### Search among molybdenum vacancies in crystals that contain sulfur for a target defect formation energy

PBE+D3(BJ) calculations in VASP are run one candidate at a time to find which of 12 molybdenum vacancies in crystals that contain sulfur has a defect formation energy of 6.52 eV, within 0.05 eV. Values of the maximum shift of a host atom from earlier calculations are collected below for all candidates.

```
candidate   crystal structure                                                                  defect  max. shift of a host atom (Å)
Mo2Se3S                  P3m1                     Mo vacancy (next to 3 S and 3 Se), cell of 23 atoms                          0.111
MoS2                 P6_3/mmc  Mo vacancy, +2.4% biaxial strain in the (0001) plane, cell of 23 atoms                          0.048
TaMoTeS3                 P3m1                                            Mo vacancy, cell of 23 atoms                          0.088
TaMo3S8                  Pmm2                              Mo vacancy (site 3 of 3), cell of 23 atoms                          0.095
WMoSe3S                  P3m1    Mo vacancy, −2% biaxial strain in the (0001) plane, cell of 23 atoms                          0.105
NbMoSe2S2                P3m1                                            Mo vacancy, cell of 23 atoms                          0.441
WMo3S8                   Imm2                              Mo vacancy (site 2 of 2), cell of 23 atoms                          0.051
WMo3Se2S6               P-6m2                              Mo vacancy (site 1 of 2), cell of 35 atoms                          0.081
Mo4TeSe3S4               P3m1                              Mo vacancy (site 3 of 4), cell of 35 atoms                          0.184
NbMo3SeS7                P3m1                              Mo vacancy (site 1 of 3), cell of 35 atoms                          0.180
WMoSeS3                    Cm                                            Mo vacancy, cell of 35 atoms                          0.119
W2Mo2Se7S                P3m1                     Mo vacancy (next to 3 S and 3 Se), cell of 35 atoms                          0.168
```

The choice is guided by earlier results for molybdenum vacancies in crystals that contain sulfur: those with a larger maximum shift of a host atom mostly have a lower defect formation energy.

The Mo vacancy in W2Mo2Se7S is the first candidate. Its defect formation energy is 5.71 eV. Too low. Next comes the Mo vacancy in MoS2, whose maximum shift of a host atom is smaller at 0.048 Å, and it gives 6.84 eV. From a linear estimate through the last two results, the target lies near a maximum shift of a host atom of 0.082 Å. The closest remaining candidate is the Mo vacancy in WMo3Se2S6, at 0.081 Å, giving 6.80 eV. Since the result is too high, the Mo vacancy in WMoSeS3 is chosen for its larger maximum shift of a host atom (0.119 Å). It gives 6.49 eV. After four runs, the search ends with the Mo vacancy in WMoSeS3, whose result of 6.49 eV meets the target of 6.52 eV.